At which pressure does the mean nearest-neighbour distance of Ag6AsPO8 (P23) come to 1.8786 Å, within 0.0030 Å? Calculations with PBE+D3 in VASP answer this. Runs are available only at the following settings: 0, 4, 8, 12 and 16 GPa.

The first run, at 0 GPa, gives 1.9162 Å. At this point the value is too high. We know that pressure usually brings the atoms closer together. Following that, the next choice is 4 GPa, and the result is 1.8962 Å. A linear estimate based on the last two runs suggests 7.5 GPa. Since 8 GPa is the nearest setting available, that is where the next run goes. It gives 1.8798 Å. This result is close enough to the target of 1.8786 Å, and the search stops after three runs.

All runs from this section are collected below, in the order in which they were made.

```
pressure (GPa)  mean nearest-neighbour distance (Å)
0                                            1.9162
4                                            1.8962
8                                            1.8798
```